We have 9 crystals that contain chlorine. We want one with a minimum direct gap of 1.6 eV, give or take 0.1 eV. Each candidate is calculated in turn, using B3LYP in VASP. Keep in mind where the structures come from. They were relaxed earlier with PBEsol. We already know the mean atomic mass for every candidate. Here it is:

| candidate | mean atomic mass (u) |
|---|---|
| CsCdCl3 (R-3m) | 70.33 |
| SrClF (P4/nmm) | 47.36 |
| Cs2ScCuCl6 (P-3m1) | 58.70 |
| Cs2NaInCl6 (Fm-3m) | 61.63 |
| RbLiBrCl (R3m) | 51.94 |
| Cs2AgAuCl6 (I4/mmm) | 78.34 |
| K2PtCl4 (P4/mmm) | 59.30 |
| Li2BrCl (P3m1) | 32.31 |
| CsMgCl3 (R-3m) | 52.71 |

For crystals that contain chlorine, past results show a trend. When the mean atomic mass is higher, the minimum direct gap is mostly smaller. We let this guide the search. Candidate one is Cs2NaInCl6, with a result of 4.9 eV. Above the target, so the next candidate should have a higher mean atomic mass. Cs2AgAuCl6, at 78.34 u, gives 1.6 eV. This crystal is the one we were looking for.